**Which thickness of a film with (100) faces gives SnSiO4 (Pmn2_1) the electron affinity I wanted**

The question is at which thickness of a film with (100) faces the electron affinity of SnSiO4 (Pmn2_1) reaches 6.165 eV, within 0.050 eV. I answered it with PBEsol calculations in VASP 6.6.1. My runs are limited to 4.4, 5.9, 7.4 and 8.9 Å, with nothing in between.

At 8.9 Å the first calculation gives 5.892 eV. A run at one limit of the range gave a value that is too low. The search can only move inward from there. Next comes 5.9 Å, with a result of 6.148 eV. This is close enough to 6.165 eV, so no further runs were needed.